Search among crystals of three elements for a target band gap

The aim was to find which of 9 crystals of three elements had a band gap of 2.232 eV, within 0.200 eV. The band gap was calculated for one candidate at a time with HSE06 in VASP 6.6.1. Relaxed structures were taken from prior PBEsol calculations. Known values of mean atomic mass for the candidates are listed below.

```
candidate,structure,mean atomic mass (u)
SmBiTe,P4/nmm,162.31
HgTe4S,Pmmn,123.84
MgTa2O6,P4_2/mnm,53.58
Cd4Te3S,P-43m,108.06
GeSb2S4,I-4m2,63.48
ZrPtSn,half-Heusler,135.00
LuVO4,I4_1/amd,48.32
Mg6BiSb3,Cm,72.01
MnPtSb,half-Heusler,123.93
```

In earlier results for crystals of three elements, those with a higher mean atomic mass mostly had a smaller band gap, and this trend guided the search. GeSb2S4 was taken as the first candidate. Its band gap was 0.000 eV. To raise the value, a lower mean atomic mass was needed. LuVO4, with a mean atomic mass of 48.32 u, came next and gave 4.452 eV. A linear estimate from the last two results placed the target near a mean atomic mass of 55.88 u. The closest remaining candidate was MgTa2O6, at 53.58 u, which gave 4.386 eV. No crystal was found. Over three runs, the computed values, together with the search rule, narrowed the expected mean atomic mass to the range from 53.58 u to 63.48 u. No untried candidate lay in this range. The closest computed value was 4.386 eV, for MgTa2O6.